Which strain along [001] under uniaxial stress yields a density of 9.31 g/cm³ (within 0.01 g/cm³) for Hf2GeN4 (I-42d)? We answer with PET-OMAD-S+D3(BJ) calculations in UPET. The set of possible settings consists of -2.4, -1.2, 0, +1.2 and +2.4 % and nothing in between.

A first run at 0 % returns 9.41 g/cm³. The current result is too high. We use the fact that stretching a crystal usually lowers its density and choose +2.4 % as the next setting. This run gives 9.32 g/cm³. That is close enough to the target 9.31 g/cm³, and the search ends. It takes two runs in total.